For Zn6Te5S (Cm), the band gap should reach 0.73 eV, within 0.02 eV. The biaxial strain in the (010) plane needed is found with PBE in GPAW. The choice is limited to -1, 0, +1 and +2 %, since runs are possible only there.

The search starts at 0 %, which gives 0.78 eV. The result lies above the target, and one run cannot tell which way to move. Trying +2 % gives 0.59 eV.

The runs at 0 % and +2 % lie on either side of the target. At +1 %, between them, the value is 0.69 eV. The search ends without a match. Settings 0 % and +1 % are neighbours whose results enclose 0.73 eV, yet both miss the tolerance. The best available is +1 % (0.69 eV), and interpolating between the two gives about +0.6 %.

The complete set of runs, in chronological order, is given in the table.

```
strain (%)	band gap (eV)
0	0.78
2	0.59
1	0.69
```